## Target in-plane stress for BN (wurtzite): search over the biaxial strain in the (11-20) plane

Sought is the biaxial strain in the (11-20) plane at which BN (wurtzite) has an in-plane stress of 16.169 GPa (within 2.000 GPa). Calculations with PBEsol in Quantum ESPRESSO are used for this. No settings other than -1.6, -0.8, +0.8 and +1.6 % are accessible for the runs.

First, +0.8 % is tried. This gives 8.090 GPa. Because more stretching needs more tensile stress, a value that is too low indicates on which side the next setting should lie. The setting +1.6 % was taken and yielded 15.605 GPa. The result lies close enough to the target, and no further runs are needed. In total, two runs were made.